Crystals of space group P4/mmm screened by density

Question: which of the 14 crystals of space group P4/mmm has a density of 3.39 g/cm³, within 0.40 g/cm³? The density is calculated with r2SCAN in the unnamed plane-wave code, one candidate at a time. The mean atomic mass of each candidate is already known:

| candidate | mean atomic mass (u) |
|---|---|
| LiCdPd6 | 94.73 |
| Ti2InW | 98.60 |
| NbRhIr2 | 145.06 |
| HgGeTeS | 108.22 |
| Cs2PdBr4 | 98.84 |
| MgHgS2 | 72.25 |
| Hf3WC4 | 95.92 |
| Al3Ni2Ru | 49.90 |
| Al2PN | 24.74 |
| Al3Co2Ru | 49.98 |
| CoMoSi4 | 44.54 |
| TaRuPb2O6 | 79.24 |
| CsRbH2 | 55.10 |
| Y2NiSiS6 | 45.70 |

For crystals of space group P4/mmm, earlier results indicate that mean atomic mass and density mostly rise together: a higher mean atomic mass usually means a higher density. The next candidate is picked on this basis.

Starting with Al3Ni2Ru, the density comes out as 6.73 g/cm³. The result exceeds the target. Next: Al2PN, whose mean atomic mass is lower (24.74 u). Result: 3.31 g/cm³. This crystal is the one sought, and the search ends.